The ionisation energy is to be calculated, candidate by candidate, for 14 films with (110) faces until one matches 7.03 eV within 0.10 eV. All runs use LAK in VASP. Before the calculations, each crystal structure was relaxed with r2SCAN. For each candidate, the band gap is known from earlier calculations and is listed below.

| candidate | crystal structure | film | band gap (eV) |
|---|---|---|---|
| ZnO(110) | rock salt | 9.1 Å | 0.537 |
| ScNiSb(110) | half-Heusler | 12.8 Å | 0.211 |
| Nb2O5(110) | C2/m | 3.7 Å | 3.012 |
| SrCaTe2(110) | P4/mmm | 19.4 Å | 2.280 |
| ZnTe(110) | zinc blende | 17.1 Å | 2.208 |
| Cs2PtBr6(110) | Fm-3m | 15.0 Å | 1.722 |
| BeSiAs2(110) | I-42d | 11.3 Å | 0.867 |
| TiCoBi(110) | half-Heusler | 10.5 Å | 0.384 |
| Li4HN(110) | I4_1/a | 3.4 Å | 1.272 |
| InAs(110) | zinc blende | 10.7 Å | 1.141 |
| LiCl(110) | rock salt | 8.9 Å | 5.687 |
| BAs(110) | zinc blende | 8.4 Å | 0.870 |
| SrSe(110) | rock salt | 11.0 Å | 2.121 |
| Ca2AuBi(110) | Heusler | 10.6 Å | 0.239 |

The choice of the next candidate follows a trend seen in earlier results for films with (110) faces: a larger band gap mostly accompanies a higher ionisation energy.

The search begins with ZnTe(110). Its calculated ionisation energy is 5.35 eV. The result falls short of the target. We turn to Nb2O5(110), whose band gap is larger at 3.012 eV, and obtain 7.09 eV. No further candidates need to be examined, since this crystal meets the tolerance.